Question: at which biaxial strain in the (001) plane does the volume per atom of NbC (rock salt) reach 11.148 Å³, within 0.020 Å³? Answered by calculations with PBEsol in Quantum ESPRESSO. Only the following settings are open for runs: 0, +0.8, +1.6 and +2.4 %.

First run at +2.4 %: 11.442 Å³.

With the value too high, +1.6 % is taken next, since stretching a crystal usually gives it more volume. Obtained: 11.290 Å³.

The last two runs, joined by a straight line, put the target near +0.85 %. At +0.8 %, the nearest setting, the result is 11.141 Å³.

The target was 11.148 Å³, and this result is within tolerance. Done.